## Finding the biaxial strain in the (001) plane that gives Al4As3P (Amm2) the wanted volume per atom

So here's the problem: for Al4As3P (Amm2), what biaxial strain in the (001) plane gives a volume per atom of 22.583 Å³, to within 0.020 Å³? We'll work it out with PBEsol calculations in VASP 6.6.1. Runs exist for 0, +0.75, +1.5 and +2.25 %. Those are the only settings we can pick from.

At +0.75 %, the first calculation comes out at 22.441 Å³.

The value so far is too low. We know that stretching a crystal usually gives it more volume, so the next setting should lie on the side that corrects this. That points to +2.25 %, which gives 22.742 Å³.

If we draw a straight line through the last two runs, it reaches the target at about +1.46 %. The nearest setting we can use is +1.5 %, and that gives 22.595 Å³.

This result is within the tolerance, which ends the search.